This section identifies which of 10 crystals of space group P-4m2 has a band gap of 0.88 eV, within 0.07 eV. We calculated candidates one by one with optB88-vdW in CP2K 2026.2. The crystal structures had been relaxed beforehand with PBEsol.

Below, the candidates are listed with their known mean atomic mass.

```
candidate,mean atomic mass (u)
ScInN2,46.95
GaAlAs2,61.64
Mg2AgAuSb2,99.50
Y3GaN4,49.06
GaIn3N4,58.78
GaAl3N4,25.84
GaInAs2,83.60
Al4Sb3P,63.02
Y2CuAuSb4,115.67
Cs2Pb2Br3Cl3,102.63
```

Earlier results for crystals of space group P-4m2 show that those with a higher mean atomic mass mostly have a smaller band gap. We used this to guide the choice.

The first candidate is Mg2AgAuSb2. Its band gap is 0.00 eV. The value is too low. The next candidate, GaInAs2, has a lower mean atomic mass of 83.60 u and gives 0.00 eV. To raise the result, we chose GaAlAs2, whose mean atomic mass is lower (61.64 u). This gives 1.04 eV. A straight line through the last two results points to a mean atomic mass near 65.02 u. The nearest candidate left is Al4Sb3P (63.02 u), and it gives 0.92 eV. This crystal meets the target of 0.88 eV, and the search ends.